The aim of this experiment is to find the pressure at which BiClO (P4/nmm) has a band gap of 3.65 eV, with a tolerance of 0.01 eV. The runs use G0W0@PBEsol in VASP 6.6.1. The structures used here had been relaxed beforehand with a different method, PBE+D3(BJ). The possible settings for a run are limited to 0, 2, 4 and 6 GPa, so the answer has to be found among these values.

The first run, at 0 GPa, gives 3.59 eV. At the outer end of the range, the first run fell short of the target. This leaves one direction open, and the protocol continues with 2 GPa. The value obtained there is 3.63 eV. The direction was right and the step too short, so 6 GPa is tried next and yields 3.67 eV. A linear estimate from the last two points puts the target near 4.0 GPa, so the run is made at 4 GPa, the closest setting available, and gives 3.65 eV. The deviation from the target is now within the tolerance. The search therefore ends after four runs.